Determination of the share of Si replaced by Sn that sets the lattice parameter a of SiGe (zinc blende)

Target: a lattice parameter a of 5.8274 Å for SiGe (zinc blende), within 0.0300 Å. Parameter: share of Si replaced by Sn. Method: revPBE in SIESTA 5.4.2. Calculations are available only at the following settings: 0, 25, 50, 75 and 100 %.

The first run, at 100 %, gives 6.3065 Å.
The first run used a setting at one end of the range, and its result was too high. Only settings on one side of it remain, so 75 % is run next. It gives 6.1434 Å.
A straight line through the last two points meets the target at about 27 %, so the next run is at 25 %, the nearest available setting. It gives 5.8315 Å.
The result is within the tolerance, so no further runs are needed. Total: three runs.